## Selecting a crystal by its electron affinity from among films with (100) faces that contain arsenic

Among 11 films with (100) faces that contain arsenic, one is sought with an electron affinity of 4.271 eV, within 0.040 eV. Since each electron affinity must be calculated with PBE in GPAW 26.7.0, the candidates are taken one by one. Earlier calculations give the band gap for each candidate, as shown below.

| candidate | crystal structure | film | band gap (eV) |
|---|---|---|---|
| Al5AsP4(100) | I-4 | 13.2 Å | 0.479 |
| GaB2As3(100) | Imm2 | 3.6 Å | 1.388 |
| AlGa4As5(100) | I-4 | 18.2 Å | 0.824 |
| Al2Ga3AsP4(100) | Imm2 | 5.9 Å | 0.511 |
| As2Te3(100) | C2/m | 7.0 Å | 0.571 |
| Al2Ga3As5(100) | Imm2 | 4.1 Å | 1.770 |
| Al2GaAs2P(100) | I-4m2 | 8.0 Å | 1.160 |
| AlGaInAs3(100) | Imm2 | 8.3 Å | 1.052 |
| Ga4InAs5(100) | Imm2 | 8.3 Å | 1.064 |
| Ga6AsP5(100) | C2 | 17.6 Å | 1.112 |
| Al10Ga5Sb6As9(100) | – | 10 Å, Sb at the surface | 0.370 |

Since earlier results for films with (100) faces that contain arsenic show that a larger band gap mostly comes with a smaller electron affinity, the candidates are chosen with this in mind. We begin with Al2Ga3As5(100), which gives 3.632 eV. This is too low, so a crystal with a smaller band gap is chosen next: AlGaInAs3(100), with a band gap of 1.052 eV. It gives 3.942 eV. The value is below the target, which points to a smaller band gap. Accordingly, As2Te3(100) (band gap 0.571 eV) is calculated and gives 4.247 eV. This crystal is therefore the one that was sought, and the search ends here.